Which of 10 crystals of four elements has an effective electron mass of 0.096 mₑ, within 0.020 mₑ, was determined by calculating the effective electron mass of the candidates one by one with LDA in GPAW 26.7.0. Prior to these calculations, all structures were relaxed at the PBEsol level. Earlier calculations provide the minimum direct gap for every candidate. These values are given below.

```
candidate    structure  minimum direct gap (eV)
YGa2InO6         P-3m1                     2.16
MgCd2Te2Se        P3m1                     0.68
K4Ag2BiAs         Amm2                     1.10
Si2GeSnO8         Pmmm                     2.04
MgAg2SiTe4         I-4                     0.72
RbTiCuN2         P-4m2                     1.22
BaZr2PbO6         Pmm2                     3.51
Ti4PdPt3Ge4      P-43m                     0.85
Sr2ZrSnO6         I4/m                     4.04
Al4SbAs2P         Pmm2                     0.70
```

For crystals of four elements, earlier results indicate that the effective electron mass is mostly larger when the minimum direct gap is larger. This relation was applied in selecting the candidates.

A value of 0.528 mₑ was obtained for the first candidate, Ti4PdPt3Ge4. The value being above the target, the next candidate was Al4SbAs2P, which has a smaller minimum direct gap (0.70 eV). It gave 0.255 mₑ. A crystal with a smaller minimum direct gap was required, since the result was too high. For MgCd2Te2Se, with 0.68 eV, the calculation yielded 0.082 mₑ. This crystal matches the target of 0.096 mₑ within the tolerance and was accordingly taken as the result of the search.